Goal: find the pressure at which the volume per atom of ScAlN2 (P-4m2) reaches 11.768 Å³, within 0.010 Å³. We run LDA calculations in GPAW 26.7.0. The setup allows runs at 0, 1.5, 3 and 4.5 GPa and at no other settings.

We start at 0 GPa and get 11.960 Å³.

So far the value is too high, and pressure lowers the volume per atom. This points to 1.5 GPa as the next setting. It gives 11.862 Å³.

The linear estimate from the last two runs points to 2.9 GPa. We run at 3 GPa, the closest setting we have, and get 11.768 Å³.

That lies close enough to 11.768 Å³, and the search ends after three runs.